Effect of biaxial strain in the (001) plane on the in-plane stress of GaBAs2 (P-4m2), with a target value in view

Using r2SCAN in GPAW, I look for the biaxial strain in the (001) plane at which GaBAs2 (P-4m2) reaches an in-plane stress of -2.670 GPa, within 0.500 GPa. I can run calculations only at the following settings: -2.4, -1.2, +1.2 and +2.4 %.

My first run is at -2.4 %. It gives -5.035 GPa. My current result is too low, and more stretching needs more tensile stress. I therefore chose -1.2 % and obtained -2.396 GPa. It matches the target of -2.670 GPa within the tolerance. Search complete. I estimate by interpolation that exactly -2.670 GPa corresponds to about -1.32 %.